# Target density for Ta2NbW3 (Cmmm) and the biaxial strain in the (001) plane that yields it

Search for Ta2NbW3 (Cmmm): at what biaxial strain in the (001) plane is the density equal to 16.67 g/cm³, within 0.03 g/cm³? Each run is an r2SCAN calculation in VASP 6.6.1. Runs are available only at -2, -1, 0, +1 and +2 %.

First run: +2 %, giving 16.25 g/cm³.

The value so far is too low. Since stretching a crystal usually lowers its density, the next setting is +1 %. It gives 16.41 g/cm³.

The last two runs, joined by a straight line, point to about -0.6 %. The closest available setting is -1 %, which gives 16.68 g/cm³.

This is within the tolerance. The search ends.